Finding the biaxial strain in the (010) plane that gives CrSb2 (Pnn2) a chosen strain normal to the plane

Our target is a strain normal to the plane of −0.616 % for CrSb2 (Pnn2), within 0.100 %. We vary the biaxial strain in the (010) plane and calculate each setting with PET-OMat-S in UPET. We restrict the search to -3, -1.5, +1.5 and +3 %, since these are the only settings at which a run is possible.

Our first setting is −3 %. It gives 0.809 %. The last value is too high, and a crystal that is stretched in a plane usually gets thinner across it. So we step to −1.5 %, where the calculation returns 0.522 %. We fit a straight line to the last two runs and read off about +4.4 %. The run at +3 %, nearest to that, gives −1.548 %. If we draw a straight line through the last two results, it hits the target near +1.0 %. At +1.5 %, the nearest setting, we obtain −0.643 %. This is within the tolerance, so the search stops here.